# Screening crystals of three elements for a target minimum direct gap

One candidate at a time, the minimum direct gap of 11 crystals of three elements is calculated with PBEsol in GPAW 26.7.0 until one lies within 0.1 eV of 2.6 eV.

For each candidate, the mean nearest-neighbour distance is already known from earlier calculations:

```
candidate              mean nearest-neighbour distance (Å)
Ti3GeO8 (C2)                                        1.7840
TiPtSn (half-Heusler)                               2.6637
Si5Ge2C3 (C2)                                       2.0110
Si3Ge4Sn (P-43m)                                    2.4474
Cu2IBr (R3m)                                        2.4742
NaHO (Cmcm)                                         1.4190
Ca2AsCl (R-3m)                                      2.9059
Mg5ZnTe6 (P31m)                                     2.7185
Cd2HgF6 (P-3m1)                                     2.3270
In2BrCl (Amm2)                                      2.8922
Si3GeO8 (P3m1)                                      1.6263
```

The choice draws on earlier results for crystals of three elements: those with a larger mean nearest-neighbour distance mostly show a smaller minimum direct gap.

1. First in line is Si3Ge4Sn, whose minimum direct gap is 0.2 eV.
2. With the result too low, Si3GeO8 is chosen for its smaller mean nearest-neighbour distance of 1.6263 Å. It yields 4.8 eV.
3. According to a straight line through the last two points, a mean nearest-neighbour distance of about 2.0190 Å should meet the target. The closest remaining choice, Si5Ge2C3 at 2.0110 Å, gives 0.5 eV.
4. The last two results, joined by a straight line, point to a mean nearest-neighbour distance near 1.8231 Å. Next is Ti3GeO8, whose mean nearest-neighbour distance of 1.7840 Å is closest, and it gives 3.6 eV.

After four runs, the screen ends without a match. Going by the results so far and the rule that guided the search, the wanted crystal should have a mean nearest-neighbour distance between 1.7840 Å and 2.0110 Å, yet none of the untried candidates falls in that range. The closest result was that of Ti3GeO8, with 3.6 eV.